## Search for the share of Cd replaced by Zn that gives CdO (rock salt) the wanted volume per atom

Calculations with PBEsol (Quantum ESPRESSO) were used to establish which share of Cd replaced by Zn brings the volume per atom of CdO (rock salt) to 13.05 Å³, with a tolerance of 0.20 Å³. Runs are restricted to 0, 25, 50, 75 and 100 %.

Starting at 75 %, the calculation yields 10.70 Å³. Because the value is too low and one point alone gives no direction, the next run is placed at 50 %. It yields 11.55 Å³. The linear estimate based on the last two runs is about 6 %. Running at the nearest available setting, 0 %, yields 13.00 Å³. This lies within the tolerance, so the search ends here.